### Finding a target effective electron mass among crystals of space group Pm

Using rev-vdW-DF2 in VASP 6.6.1, we calculate the effective electron mass of 11 crystals of space group Pm one at a time until one reaches 0.44 mₑ, within 0.03 mₑ.

The table lists the band gap of every candidate, taken from earlier calculations.

| candidate | band gap (eV) |
|---|---|
| Zn5Sn3TeSe7 | 1.24 |
| Ge7SnTeSe5S2 | 0.63 |
| In2Sb2SeS | 0.81 |
| Ge2Sn6Te2Se5S | 0.62 |
| ZrHfSn2S8 | 0.84 |
| AlB3N4 | 2.74 |
| Ge4SeS3 | 0.95 |
| Ge8TeSe4S3 | 0.69 |
| CrMo3O12 | 1.01 |
| Ge7SnSe5S3 | 0.78 |
| Hf2Se3S | 0.38 |

Earlier results on crystals of space group Pm point to a trend: where the band gap is larger, the effective electron mass is mostly larger. This trend guides the choice.

We start with ZrHfSn2S8, whose effective electron mass comes out at 0.75 mₑ.

Too high. A smaller band gap should help, so we try Hf2Se3S (0.38 eV) and get 0.43 mₑ.

So this is the crystal we want. The search takes two runs in total.